### Screening crystals of space group P4/mmm that contain oxygen by maximum instantaneous d-shell moment

The question was which of 11 crystals of space group P4/mmm that contain oxygen has a maximum instantaneous d-shell moment of 3.78 μB, within 0.10 μB. I calculated the maximum instantaneous d-shell moment one candidate at a time with PBEsol+DMFT in w2dynamics. The crystal structures were relaxed with r2SCAN before these calculations. The DMFT results are for the paramagnetic state at 600 K.

I have listed the maximum lasting d-shell moment for every candidate below, as known from earlier calculations.

```
candidate  max. lasting moment of a d shell (μB)
CaCuO2                                      0.22
SrYFe2O5                                    4.11
Ca2Ni2O5                                    0.51
MgCuO2                                      0.92
BaYFe2O5                                    4.12
LaYTi2O6                                    0.18
CaCrO2                                      3.76
Sr2Ti2O5                                    0.18
SrLuFe2O5                                   4.09
CaYFe2O5                                    4.10
TiTaPb2O6                                   0.27
```

Earlier results for crystals of space group P4/mmm that contain oxygen show that those with a larger maximum lasting d-shell moment mostly have a larger maximum instantaneous d-shell moment as well, so I used that to guide the choice. First up was CaYFe2O5, with a result of 4.16 μB. Too high, so I picked CaCrO2, whose maximum lasting d-shell moment of 3.76 μB is smaller. Its result was 3.84 μB. Since this is within the tolerance, this crystal is the answer, found after two runs.